This section finds, by r2SCAN calculations in the unnamed code, the pressure at which the lattice parameter a of ThFe2 (cubic Laves) comes within 0.010 Å of 7.340 Å. Calculations are available only at 0, 3, 6, 9 and 12 GPa.

The search begins at 0 GPa with a result of 7.479 Å.

The result is too high. The next setting, 6 GPa, was taken on the side indicated by the fact that pressure usually shortens the lattice parameters. It gave 7.339 Å. This is within the tolerance of the target, and the search ends.